This entry identifies which of 11 crystals of space group R3 has a band gap of 0.5 eV, within 0.1 eV. It calculates the band gap for one candidate at a time with optB88-vdW in CP2K.

The table below lists the volume per atom for each candidate, taken from earlier calculations.

| candidate | volume per atom (Å³) |
|---|---|
| Hf3SeS5 | 22.503 |
| AgAuTcCl6 | 22.726 |
| Hf3Se5S | 25.176 |
| Ti3Te5Se | 27.594 |
| LuGaO3 | 12.205 |
| ZnHgSn2O6 | 12.946 |
| Al2GaInSe6 | 23.068 |
| CuAgTcCl6 | 22.048 |
| Na2TaNbS6 | 21.672 |
| Sc3GaO6 | 11.367 |
| Hf3Te5Se | 30.931 |

For crystals of space group R3, earlier results link a larger volume per atom to a smaller band gap in most cases. The choice of the next candidate follows this trend.

1. Starting with CuAgTcCl6, the search obtains 0.0 eV.
2. The result falls short of the target. The search moves to a smaller volume per atom and takes ZnHgSn2O6 (12.946 Å³), which gives 0.5 eV.

ZnHgSn2O6 gives 0.5 eV and thus meets the target. This ends the search after two runs.